Target: an effective electron mass of 0.67 mₑ, within 0.02 mₑ. Candidates: 11 crystals of space group I-4m2. Each is calculated in turn with PBE in Quantum ESPRESSO. Atomic positions and cells were first relaxed with PBEsol.

Known values of the minimum direct gap, from earlier calculations:

| candidate | minimum direct gap (eV) |
|---|---|
| Ga2InP3 | 1.224 |
| Ga2InN3 | 0.745 |
| Hf2SiSnO8 | 3.605 |
| Ga5SbAs2P2 | 0.496 |
| HfGeO4 | 3.459 |
| ZrHf2SiO8 | 4.303 |
| ZrHfO4 | 4.344 |
| HfSi2SnO8 | 2.871 |
| LaTa2AgO7 | 1.285 |
| Si9Ge | 0.519 |
| ZrHfSi2O8 | 5.224 |

Earlier results for crystals of space group I-4m2 suggest that a larger minimum direct gap usually comes with a larger effective electron mass. The search uses this. For ZrHf2SiO8, the first candidate, the effective electron mass comes out as 0.61 mₑ. Since the value is too low, ZrHfO4 is tried next for its larger minimum direct gap of 4.344 eV. It gives 0.66 mₑ. That matches 0.67 mₑ within the tolerance. The search stops after two runs.